Which of 11 crystals of space group R3c has a band gap of 1.0 eV, within 0.1 eV? The band gap is calculated with WC in FLEUR MaX-R8.1, one candidate at a time. Before these calculations, the crystal structures were relaxed with PBE. For every candidate, the mean atomic mass is known in advance, as the table shows.

<table>
<tr><th>candidate</th><th>mean atomic mass (u)</th></tr>
<tr><td>BiFeO3</td><td>62.6</td></tr>
<tr><td>AlInO3</td><td>38.0</td></tr>
<tr><td>ScInO3</td><td>41.6</td></tr>
<tr><td>ScAlO3</td><td>24.0</td></tr>
<tr><td>RuBiO3</td><td>71.6</td></tr>
<tr><td>YScO3</td><td>36.4</td></tr>
<tr><td>LuAlO3</td><td>50.0</td></tr>
<tr><td>ScBiO3</td><td>60.4</td></tr>
<tr><td>LiNbO3</td><td>29.6</td></tr>
<tr><td>AlBiO3</td><td>56.8</td></tr>
<tr><td>AlGaO3</td><td>28.9</td></tr>
</table>

In earlier results for crystals of space group R3c, a smaller band gap mostly came with a higher mean atomic mass, so the mean atomic mass serves as a guide.

First up is LuAlO3, which gives 5.0 eV.

Too high, so the next pick has a higher mean atomic mass. That is RuBiO3, at 71.6 u, and it comes out at 0.0 eV.

The last two results, taken on a straight line, suggest a mean atomic mass of roughly 67.3 u. Nearest to that among the rest is BiFeO3 (62.6 u), giving 1.0 eV.

That matches 1.0 eV closely enough, so this crystal is the one.